Goal: find the share of Ge replaced by Si at which the Debye temperature of NbCoGe (half-Heusler) reaches 565.2 K, within 4.0 K. We run r2SCAN calculations in VASP. The only settings we can calculate are 0, 25, 50, 75 and 100 %.

At 0 % the calculation returns 487.3 K.

The first run uses a setting at the edge of the range and falls short. With settings left on one side only, the search moves to 25 %, which yields 505.1 K.

The last step goes the right way but not far enough. We move on to 50 % and get 523.6 K.

The value moves toward the target but does not reach it, so we go further to 75 %: 542.8 K.

The trend is right but the step too small. We push on to 100 % and obtain 563.1 K.

With 563.1 K at 100 %, the 565.2 K target is met after five runs.